The search covers 11 crystals of two elements, looking for a minimum direct gap of 0.845 eV within 0.100 eV, and each candidate is calculated individually with LDA in FLEUR. These calculations start from structures that had already been relaxed with PBE.

Below are the candidates together with their mean atomic mass, which is known already.

```
candidate,structure,mean atomic mass (u)
TiO2,P4_2/nmc,26.62
SnC,wurtzite,65.36
NaBr,rock salt,51.45
HfC,P6_3mc,95.25
TiO2,P4_2/mnm,26.62
ZnS,zinc blende,48.72
MgTe,rock salt,75.95
In2Te5,I4/m,123.95
CsCl,rock salt,84.18
PbSe,rock salt,143.09
MgO,P6_3/mmc,20.15
```

In earlier results for crystals of two elements, those with a higher mean atomic mass have mostly had a smaller minimum direct gap, and this guides the choice here.

MgTe was calculated first and gives a minimum direct gap of 1.913 eV. As the result lies above the target, the search continues with HfC, where the mean atomic mass is higher at 95.25 u, and obtains 0.785 eV. This crystal fits the requirement, so no further candidates need to be checked.